Biaxial strain in the (001) plane as a control on the mean nearest-neighbour distance of Ba2HfS4 (I4/mmm)

At which biaxial strain in the (001) plane does the mean nearest-neighbour distance of Ba2HfS4 (I4/mmm) reach 2.636 Å, within 0.001 Å? We answer this with PBEsol calculations in the unnamed plane-wave code. The calculations can be set up for the following settings and no others: -2.25, -1.5, -0.75 and 0 %.

The search begins at −0.75 %, with a result of 2.639 Å. It is known that stretching a crystal usually moves its atoms apart. The value so far is too high, so the next run uses −2.25 %, with a result of 2.631 Å.

The last two runs define a line that meets the target near −1.31 %. Running at −1.5 %, the nearest setting, gives 2.635 Å. The value is close enough to the target, so the search ends after three runs.